We run GPAW 26.7.0 with r2SCAN on WSe2 (P6_3/mmc) and change the biaxial strain in the (0001) plane until the minimum direct gap lands on 1.454 eV, within 0.010 eV. Before these calculations, we relax the crystal structures with a different method, rev-vdW-DF2. Here the calculations cover -0.75, 0, +0.75 and +1.5 % and no other settings.

The first run, at 0 %, gives 1.642 eV. That is too high, and one run doesn't tell us which way to go, so we try +0.75 % next, which gives 1.548 eV.

A straight line through our last two results says about +1.50 %. We pick +1.5 %, the setting nearest to it, and get 1.460 eV. We now hit 1.454 eV within the tolerance, which finishes the search after three runs.